For GaN (zinc blende), the share of Ga replaced by Al is sought at which the density equals 3.3 g/cm³ to within 0.1 g/cm³. The density is calculated with r2SCAN using the unnamed plane-wave code. No settings other than 0, 37.5, 50, 75 and 100 % could be computed in this series.

At 37.5 %, the result was 5.1 g/cm³.

The value exceeds the target, and one run alone does not indicate the direction. A second run at 50 % gave 4.8 g/cm³.

Since the last step did not go far enough, 75 % was tried next. The result was 4.0 g/cm³.

According to a linear estimate based on the last two runs, the target lies at about 97 %. The nearest possible setting is 100 %, and it gave 3.3 g/cm³.

The target is thus met within the tolerance, and the search concludes.